So for Ge2TeS (R3m), we're looking for the biaxial strain in the (0001) plane where the mean nearest-neighbour distance comes out at 2.7192 Å, within 0.0020 Å. The runs are rev-vdW-DF2, done in Quantum ESPRESSO 7.5. Runs are possible at -0.75, 0, +0.75 and +1.5 %. That's the full list.

First run: 0 %. Result: 2.7067 Å.

Right now we are too low. Here is the physics: stretching a crystal usually moves its atoms apart. That points to +0.75 %. The result is 2.7189 Å. That is inside the tolerance. We end the search after two runs.